This work finds, by PBE calculations with GPAW, the biaxial strain in the (001) plane for which the band gap of WSnO5 (Pmn2_1) equals 0.82 eV to within 0.02 eV. We considered exclusively the values -3, -2, -1 and 0 %.

At 0 %, the initial calculation yields 0.90 eV. Here the first setting, taken from one end of the range, gave too high a result. Consequently, the search moves to −1 %, which gives 0.82 eV. Since this matches the target of 0.82 eV within the tolerance, no further runs are needed.